Using SCAN in GPAW, we calculate the band gap of 10 crystals that contain zinc in sequence until one reaches 1.15 eV within 0.10 eV. Before the calculations, each crystal structure was relaxed with r2SCAN. Known values of mean atomic mass for the candidates are as follows.

```
candidate     structure  mean atomic mass (u)
ZnTe        zinc blende                 96.49
ZnCdSi2O6            R3                 33.00
ZnCd3S4              Cm                 66.36
ZnCdTe2          P4/mmm                108.25
CdZnS2            P-4m2                 60.48
ZnO2               Pa-3                 32.46
MgZnPI             Pmm2                 61.89
Zn3P2             Pn-3m                 51.62
VZnF5              C2/c                 30.19
Zn2Al3InO8         R-3m                 32.47
```

Guided by earlier results for crystals that contain zinc, in which the band gap is mostly smaller where the mean atomic mass is higher, the search proceeds accordingly.

First, ZnCd3S4 is calculated, yielding 1.63 eV. This is too high, so a crystal with a higher mean atomic mass follows: ZnTe, with 96.49 u. It gives 1.56 eV. Since the value lies above the target, we choose ZnCdTe2, a crystal with a higher mean atomic mass (108.25 u). It returns 0.00 eV. Within the candidate set, the search yields no hit. The expected mean atomic mass of the wanted crystal, inferred from the results and the guiding rule, lies between 96.49 u and 108.25 u. No untried candidate falls in this range. The closest computed value is 1.56 eV, for ZnTe.